**Finding the strain along [001] under uniaxial stress that gives YPt (Pnma) a chosen transverse strain**

The task is to find the strain along [001] under uniaxial stress at which YPt (Pnma) has a transverse strain of 0.933 %, within 0.090 %, using PBEsol in VASP 6.6.1. Calculations are available only at -2.4, -1.2, +1.2 and +2.4 %.

The first run, at +2.4 %, gives -0.851 %. The value so far is too low. Since a crystal that is stretched in one direction usually shrinks across it, the next setting is -1.2 %, which gives 0.457 %.

The last two runs, joined by a straight line, point to about -2.5 %. At -2.4 %, the nearest available setting, the value is 0.941 %. The search therefore ends, since the result is within the tolerance.